Locating a chosen band gap among crystals of three elements

Which of 10 crystals of three elements has a band gap of 2.001 eV, within 0.100 eV? To find out, the band gap is calculated with HSE06@PBE in GPAW 26.7.0 for one candidate at a time. For the structures themselves, a prior relaxation with r2SCAN was used.

Already available for all candidates is the mean atomic mass, listed in the following table.

| candidate | structure | mean atomic mass (u) |
|---|---|---|
| In2Sn2O7 | Fd-3m | 52.6 |
| Si5Ge7P16 | P1 | 40.9 |
| AlInP2 | Cm | 50.9 |
| Ga5InP6 | Cm | 54.1 |
| Mg3CdS4 | C2/m | 39.2 |
| SnSiO4 | C222_1 | 35.1 |
| Li3BrO | Pm-3m | 23.3 |
| Zr3HfSe8 | P1 | 90.3 |
| Cs2PtC2 | P-3m1 | 97.0 |
| MgPbSe2 | P6_3mc | 97.4 |

For crystals of three elements, earlier results link a higher mean atomic mass to a smaller band gap in most cases. The choice of the next candidate follows this rule. A first calculation, for MgPbSe2, yields a band gap of 1.851 eV. Below the target as it is, this result calls for a crystal with a lower mean atomic mass. The choice falls on Cs2PtC2, with 97.0 u, which gives 2.036 eV. Since this falls within the tolerance, the search is complete and this crystal is the answer.